We look for the biaxial strain in the (0001) plane that gives SiPbN2 (P3m1) a band gap of 0.840 eV, within 0.004 eV, using PBE+D3(BJ) calculations in Quantum ESPRESSO. The available runs cover -1, -0.5, 0, +0.5 and +1 % and nothing in between.

The search opens at +1 %, where the result is 0.895 eV.

The search began at one boundary of the settings, where the value proved too high. Moving to the only side left, it tries 0 % and finds 0.861 eV.

A linear estimate based on the last two runs lands at about −0.62 %, so the next run uses −0.5 %, the nearest available setting. It gives 0.839 eV.

The value meets the target of 0.840 eV within the tolerance. The search is complete after three runs.